### Searching crystals of space group I-4m2 for a chosen Debye temperature

We look for a crystal among 14 crystals of space group I-4m2 whose Debye temperature is 670 K, within 20 K. The Debye temperature is calculated with PBEsol, using the unnamed code, for one candidate after the other. From earlier calculations, the candidates have the following values of volume per atom.

| candidate | volume per atom (Å³) |
|---|---|
| TiCu2Ag | 13.877 |
| In5As2P3 | 26.477 |
| Mg2Zn3SeS4 | 21.101 |
| VMoC | 11.600 |
| Ga2InAs3 | 24.446 |
| TiMoC | 12.633 |
| CaCoNiGe2 | 15.866 |
| LaCuAuGe2 | 18.999 |
| HfTaNb2C4 | 11.257 |
| AlGa2N3 | 11.071 |
| MgZn2Hg2Te5 | 31.555 |
| Mg2Zn2CdSe5 | 24.950 |
| Ga2InSb3 | 30.516 |
| Ti2Mo2CN | 12.371 |

In earlier results for crystals of space group I-4m2, the volume per atom and the Debye temperature mostly move in opposite directions, so a larger volume per atom points to a lower Debye temperature. This guides the choice. The first candidate is Ga2InSb3, with a Debye temperature of 228 K. Too low. The next choice is VMoC, with a smaller volume per atom of 11.600 Å³, and it yields 611 K. Since the result is below the target, we look for a smaller volume per atom. AlGa2N3, at 11.071 Å³, gives 680 K. The search ends with AlGa2N3, whose value of 680 K meets the target.